For TiAu4 (I4/m), the strain along [100] under uniaxial stress is adjusted until the volume per atom comes to 16.503 Å³, within 0.005 Å³. The volume per atom is calculated with PBEsol in the unnamed plane-wave code. Runs are available only at -1.5, -0.75, 0, +0.75 and +1.5 %.

The first setting is +1.5 %. It gives 16.577 Å³.

The last result was too high. The next setting was chosen on the side indicated by a known effect. That effect is that stretching a crystal usually gives it more volume. With +0.75 %, the value is 16.550 Å³.

A straight line through the last two runs reaches the target at about −0.56 %. The nearest available setting is −0.75 %. It gives 16.501 Å³.

The search finished after three runs. The last result is within the tolerance.

All runs are listed below in the order they were made.

<table>
<tr><th>strain (%)</th><th>volume per atom (Å³)</th></tr>
<tr><td>1.5</td><td>16.577</td></tr>
<tr><td>0.75</td><td>16.550</td></tr>
<tr><td>−0.75</td><td>16.501</td></tr>
</table>